Using LAK in VASP, we determine the biaxial strain in the (0001) plane at which MgSiAsP (R3m) attains an in-plane stress of 3.45 GPa, to within 0.40 GPa. We compute this quantity only at -3, -1.5, +1.5 and +3 %.

The first run, at +1.5 %, gives 1.81 GPa.

So far the value is too low. The known trend that more stretching needs more tensile stress points toward +3 %, and the run there produces 3.45 GPa.

This run satisfies the tolerance and completes the search.